The aim is to find the biaxial strain in the (0001) plane at which ScGaIn2O6 (R3) has a band gap of 2.299 eV, within 0.007 eV. The band gap is calculated with PBE in VASP. The settings at which a run can be performed are -3.6, -2.4, -1.2 and 0 %, and no intermediate values are available.

The first run, at 0 %, gives 2.200 eV. The first run used the outermost setting and gave a value that is too low. Only settings on one side remain, so the next run uses −2.4 %. It gives 2.338 eV. A straight line through the last two runs reaches the target at about −1.7 %. The nearest available setting is −1.2 %, which gives 2.299 eV. The result matches 2.299 eV within the tolerance. The search ends here.